Co2Ni2RuSi10 (I4mm): finding the right pressure for a target lattice parameter c

Take Co2Ni2RuSi10 (I4mm). Which pressure gives it a lattice parameter c of 27.2784 Å, to within 0.0200 Å? We'll find out by running PBEsol in VASP 6.6.1. Runs are possible at 0, 4, 8 and 12 GPa. That's the full list.

The first run is at 12 GPa, and it gives 26.9996 Å. Our value is too low. Because pressure usually shortens the lattice parameters, the next step is 4 GPa. It gives 27.2724 Å. This one is within the tolerance. So we are finished. It took two runs.